### Finding the biaxial strain in the (001) plane that gives Co3NiSi8 (Cmmm) a chosen density

Which biaxial strain in the (001) plane gives Co3NiSi8 (Cmmm) a density of 5.31 g/cm³, within 0.01 g/cm³? To find out, we calculate the density with LDA in CP2K at several settings. We can carry out runs at -2.4, -1.6, -0.8 and 0 % and at no other settings.

The first run, at 0 %, gives 5.19 g/cm³. So far the value is too low. Physics gives a clear hint here: stretching a crystal usually lowers its density. Following that hint, we move to -1.6 % and obtain 5.29 g/cm³.

Right direction, not far enough. At -2.4 %, one step further, the result is 5.34 g/cm³. Linear interpolation between -2.4 % and -1.6 % suggests the target of 5.31 g/cm³ would be reached at about -1.92 %, but that is not one of the available settings. Neither -2.4 % nor -1.6 % lands within the tolerance. The closer one is -1.6 %, which gives 5.29 g/cm³.